# Which value of the biaxial strain in the (100) plane brings BaSrZr2O6 (Amm2) to the wanted minimum direct gap

To see where the minimum direct gap of BaSrZr2O6 (Amm2) comes to 3.56 eV within 0.01 eV, I varied the biaxial strain in the (100) plane and calculated each case with PBE in SIESTA 5.4.2. Of all the settings, only 0, +0.8, +1.6 and +2.4 % are open to me for runs.

I started at +0.8 % and got 3.51 eV.

Since the value was too low and one run says nothing about the direction, I checked +2.4 % too and found 3.65 eV.

A straight line through the last two runs reaches the target at about +1.37 %. The nearest setting I could use was +1.6 %, and it gave 3.57 eV.

This meets the target of 3.56 eV within the tolerance, and I ended the search after three runs.

Listed in the order I made them, these are all the runs mentioned above.

| strain (%) | minimum direct gap (eV) |
|---|---|
| 0.8 | 3.51 |
| 2.4 | 3.65 |
| 1.6 | 3.57 |